The volume per atom of KI (CsCl type) is to be brought to 42.2 Å³, within 0.2 Å³, by adjusting the biaxial strain in the (001) plane. Each setting is calculated with PBE using Quantum ESPRESSO 7.5. Calculations are available only at the following settings: 0, +1, +2 and +3 %.

The search begins at +2 %, which gives 41.7 Å³.

Because stretching a crystal usually gives it more volume, a value that is too low points the search towards +3 %, where the result is 42.5 Å³. Between the adjacent settings +2 % and +3 % the result passes through the target of 42.2 Å³, but neither value is within the tolerance, so no setting is found. Of the two, +3 % comes closest, at 42.5 Å³. By linear interpolation the target corresponds to approximately +2.6 %.